## Finding the strain along [100] under uniaxial stress that gives Al2SbP (P-4m2) a specified mean nearest-neighbour distance

At which strain along [100] under uniaxial stress does the mean nearest-neighbour distance of Al2SbP (P-4m2) come to 2.4766 Å, within 0.0008 Å? Calculations with PBEsol, carried out in GPAW, are used to answer this. Calculations can be carried out only at the following settings: -2, -1, 0, +1 and +2 %.

The first run, at 0 %, gives 2.4718 Å.

The current value is too low. It is known that stretching a crystal usually moves its atoms apart, so the search continues with +1 %, which yields 2.4744 Å.

A linear estimate from the last two results places the target at about +1.8 %. The closest setting available, +2 %, gives 2.4769 Å.

This is within the tolerance, and the search ends here.